## Picking a crystal by its density among crystals that contain copper

Target: a density of 9.0 g/cm³, with a tolerance of 0.3 g/cm³, from a pool of 12 crystals that contain copper. We calculate candidates one by one with PBE in VASP.

We already have the mean atomic mass of each candidate, shown below.

| candidate | structure | mean atomic mass (u) |
|---|---|---|
| TaCu | P4/nmm | 122 |
| Cr4FeCuS8 | F-43m | 42 |
| AlCuRh2 | Pmm2 | 74 |
| Mn3Cu3Sn2 | Amm2 | 74 |
| TaAl8CuRh2 | Cmmm | 56 |
| NaLiCuW2O8 | P1 | 45 |
| BaCu3Ru4O12 | Im-3 | 46 |
| Co5Cu2Ag | Pm | 66 |
| AlInCu2Se4 | P-3m1 | 73 |
| CoCuAgPt | Pmmm | 106 |
| CuAuGe2 | P-3m1 | 101 |
| TaCu3Te4 | P-43m | 110 |

The choice follows a trend seen for crystals that contain copper. Earlier results show that a higher mean atomic mass mostly comes with a higher density. First up is BaCu3Ru4O12, which gives 7.1 g/cm³. That is too low, so the next pick has a higher mean atomic mass: Co5Cu2Ag, at 66 u. It gives 9.1 g/cm³. That matches the target 9.0 g/cm³ within the tolerance, so this is the crystal we wanted.